The aim is to find, among 9 crystals of space group P-6, one with a density of states near the Fermi level of 0.69 states/eV per atom, give or take 0.02 states/eV per atom. Candidates are calculated one by one with LDA in GPAW 26.7.0. Structure relaxation was done separately, with r2SCAN, ahead of the calculations reported here. Here is the mean atomic mass of every candidate, which is known beforehand.

| candidate | mean atomic mass (u) |
|---|---|
| Ti3Co3Si2Ge | 49.9 |
| Ti3Co3SiGe2 | 54.9 |
| Zr6FeTeS | 84.8 |
| TlPd6BBi | 118.1 |
| Pt6Si2Ge | 144.4 |
| Ti6FeTeS | 55.9 |
| Hf3Co3Si2Ge | 93.5 |
| AlPd6BBi | 98.4 |
| Hf6FeTeS | 142.9 |

Among crystals of space group P-6, a higher mean atomic mass has mostly gone with a lower density of states near the Fermi level in earlier results. That is used here to pick candidates. The first candidate is Zr6FeTeS, with a density of states near the Fermi level of 0.88 states/eV per atom. The result is above the target. Moving to a higher mean atomic mass, we try TlPd6BBi (118.1 u), which gives 0.37 states/eV per atom. Using a linear estimate, a mean atomic mass of about 97.2 u should hit the target. The best match left is AlPd6BBi, with 98.4 u, and its result is 0.31 states/eV per atom. Here the rule of thumb fails: AlPd6BBi lands further from the target. Mean atomic mass is clearly only part of the picture. The search continues. Since the value falls short, we turn to Hf3Co3Si2Ge, with a lower mean atomic mass of 93.5 u. The result is 0.68 states/eV per atom. That is a match, which ends the search after four runs.